### Finding the biaxial strain in the (001) plane at which Li2PdH4 (I4/mmm) reaches a given in-plane stress

Using GPAW 26.7.0 and r2SCAN, we sought the biaxial strain in the (001) plane at which the in-plane stress of Li2PdH4 (I4/mmm) comes to 2.727 GPa, with a tolerance of 0.300 GPa. Runs are available only at -3, -1.5, +1.5 and +3 %.

First result: 1.353 GPa, at +1.5 %. +3 % is run next, because the value is too low and more stretching needs more tensile stress. It gives 2.544 GPa. This lies close enough to the target of 2.727 GPa, and the search is complete after two runs.